### Solution: choosing one of the crystals of four elements by its density

Question: which of these 11 crystals of four elements reaches a density of 3.6 g/cm³, within 0.2 g/cm³? I answer it by calculating candidates one by one with PET-OMat-S in UPET. The mean atomic mass of each candidate is already known and listed below.

<table>
<tr><th>candidate</th><th>mean atomic mass (u)</th></tr>
<tr><td>CoH2SeO5 (C2/c)</td><td>24</td></tr>
<tr><td>TiNbV2O8 (Pmmm)</td><td>31</td></tr>
<tr><td>Ni4Ir4Si5Ge3 (Pm)</td><td>85</td></tr>
<tr><td>Ga5InAs2P4 (Cm)</td><td>61</td></tr>
<tr><td>CaTi2PbO6 (Pmm2)</td><td>44</td></tr>
<tr><td>VBi2AsO8 (I-4)</td><td>56</td></tr>
<tr><td>NiCuPdSn (F-43m)</td><td>87</td></tr>
<tr><td>CaYFe2O5 (P4/mmm)</td><td>36</td></tr>
<tr><td>SrLiSbS3 (P2_1/c)</td><td>52</td></tr>
<tr><td>TaNb3VN5 (Cm)</td><td>58</td></tr>
<tr><td>Si5Ge4Pb3C4 (Pm)</td><td>69</td></tr>
</table>

Among crystals of four elements, a higher mean atomic mass has mostly gone with a higher density in earlier results, and this guides my choice. First I calculate Si5Ge4Pb3C4: 6.3 g/cm³. To bring the value down I need a lower mean atomic mass, so I calculate SrLiSbS3 (52 u) and find 3.5 g/cm³. This is the crystal I was looking for, found after two runs.